## Finding the strain along [0001] under uniaxial stress that gives GaCuO2 (R-3m) a target maximum zone-centre phonon frequency without LO shift

This section searches for the strain along [0001] under uniaxial stress at which GaCuO2 (R-3m) has a maximum zone-centre phonon frequency without LO shift of 688.6 cm⁻¹, within 3.0 cm⁻¹. The runs use PBEsol in VASP 6.6.1. At present, the runs are limited to 0, +1.2, +2.4 and +3.6 %.

The search opens with a run at +3.6 %, which gives 650.1 cm⁻¹. With the first run at an extreme setting and a result below the target, there is no room to go further out. The search continues with +2.4 % and obtains 668.3 cm⁻¹. Drawing a straight line through the last two results puts the target near +1.1 %. The closest setting on offer, +1.2 %, gives 686.7 cm⁻¹. Since this lies within the tolerance of the target, no further runs are needed.

Below is a record of each run described so far, listed in the order in which it was carried out.

<table>
<tr><th>strain (%)</th><th>max. phonon at Γ, no LO shift (cm⁻¹)</th></tr>
<tr><td>3.6</td><td>650.1</td></tr>
<tr><td>2.4</td><td>668.3</td></tr>
<tr><td>1.2</td><td>686.7</td></tr>
</table>